For WMo3 (Immm), the task is to find the share of Mo replaced by Ta at which the distance to the site's neighbours comes to 2.7446 Å, give or take 0.0005 Å. The runs were done with EAM in LAMMPS. Since the calculations can only be done at 0, 3.7, 6.67 and 16.67 %, the question really comes down to which of these settings gets closest.

Starting at 3.7 %, the value is 2.7403 Å. Since the result falls short and one run says nothing about the direction, the next step is simply a test at 6.67 %. That gives 2.7411 Å. If the value changed linearly, the target would be reached near 19.7 %. So the next run is at 16.67 %, the nearest setting available, giving 2.7444 Å. That is close enough to 2.7446 Å, so no further runs were needed.